**Finding the biaxial strain in the (001) plane that gives CaTiO3 (I4/mcm) its wanted strain normal to the plane**

The task: find the biaxial strain in the (001) plane that gives CaTiO3 (I4/mcm) a strain normal to the plane of 0.75 %, within 0.10 %. We use PBEsol in Quantum ESPRESSO. The available runs use -2.4, -1.2, +1.2 and +2.4 %, and nothing lies in between.

The first run, at +2.4 %, gives -1.36 %.

So far the value is too low. We know that a crystal that is stretched in a plane usually gets thinner across it. This points to -1.2 % as the next setting, and it yields 0.76 %.

With this value inside the tolerance, no further run is needed.